Selecting films with (100) faces by ionisation energy

Among 9 films with (100) faces, one with an ionisation energy of 6.4 eV within 0.1 eV is sought. r2SCAN calculations in the unnamed plane-wave code treat one candidate at a time.

Earlier calculations give the band gap of each candidate, listed below.

| candidate | crystal structure | film | band gap (eV) |
|---|---|---|---|
| SrCl2(100) | Pnnm | 16.5 Å | 5.692 |
| Cu2GeTeS2(100) | Imm2 | 3.9 Å | 0.666 |
| Mg2ZnCd2S5(100) | Imm2 | 8.0 Å | 2.727 |
| HfGeO4(100) | Cmmm | 6.6 Å | 2.346 |
| Al4GaSb5(100) | Imm2 | 6.5 Å | 0.288 |
| Ag3AsS4(100) | Pmn2_1 | 3.9 Å | 1.840 |
| Mg2CdSeS2(100) | Cmc2_1 | 12.3 Å | 3.125 |
| Zn2GeSnAs4(100) | I-4 | 11.5 Å | 0.605 |
| Si5C(100) | I-4m2 | 3.6 Å, H-capped | 1.168 |

Within films with (100) faces, earlier data link a larger band gap with a higher ionisation energy in most cases. This guides the choice, and the rule is not applied beyond films with (100) faces.

1. The search begins with Ag3AsS4(100), whose ionisation energy comes out at 5.7 eV.
2. Too low: the search moves to a larger band gap, choosing Mg2ZnCd2S5(100) (2.727 eV). The result is 6.4 eV.

The value lies within the tolerance, so this crystal is the answer to the search.